This section looks for a crystal among 10 crystals that contain magnesium whose band gap is 2.52 eV, within 0.10 eV. Candidates are calculated one after another with r2SCAN+rVV10 in VASP 6.6.1. The geometries come from an earlier relaxation with PBEsol. Already available for all candidates is the mean atomic mass, given in this table.

```
candidate            mean atomic mass (u)
MgSc2AlAg4 (P4/mmm)                    72
Mg2HfGeO6 (Cm)                         40
Mg2Pb3SeS4 (Imm2)                      88
MgSiBi2 (P3m1)                        118
Mg2SiGeSe6 (R3)                        62
MgCd2S3 (I-4m2)                        58
MgZnO2 (Pmc2_1)                        30
Mg10TlAs (Amm2)                        44
Mg2Zn3O5 (Imm2)                        32
MgZn2O3 (Cm)                           34
```

Earlier results for crystals that contain magnesium show that those with a higher mean atomic mass mostly have a smaller band gap. This guides the choice of candidates. Starting with Mg2Pb3SeS4, the calculation gives 0.98 eV. Since the value is below the target, a candidate with a lower mean atomic mass is chosen: Mg2SiGeSe6, at 62 u. Its result is 0.43 eV. The result for Mg2SiGeSe6 moved away from the target, against the rule of thumb, so mean atomic mass is not all that counts. The search goes on. Since the value is below the target, a candidate with a lower mean atomic mass is chosen: MgZnO2, at 30 u. Its result is 2.58 eV. This crystal is the one that was looked for, found after three runs.